On the share of Bi replaced by Sb required for a specified gap between filled and empty levels in AlBiO3 (R3c)

The question considered here is which share of Bi replaced by Sb brings the gap between filled and empty levels of AlBiO3 (R3c) to 2.706 eV, to within 0.009 eV. It is answered by calculations in CP2K with LDA. The calculations were performed on crystal structures that had first been relaxed with HSE06. Runs were possible at 0, 7.14, 12.5 and 25 % only, and the discussion below is confined to these settings.

A first run is made at 0 %, yielding 2.753 eV.

The value obtained at the extreme setting used first is too high. This leaves only the settings on one side to be examined, beginning with 7.14 %, for which the calculation gives 2.702 eV.

As this value is within the tolerance of the target, the search is concluded, having required two runs in total.

Interpolation between the calculated points indicates that exactly 2.706 eV would correspond to a setting of about 6.58 %.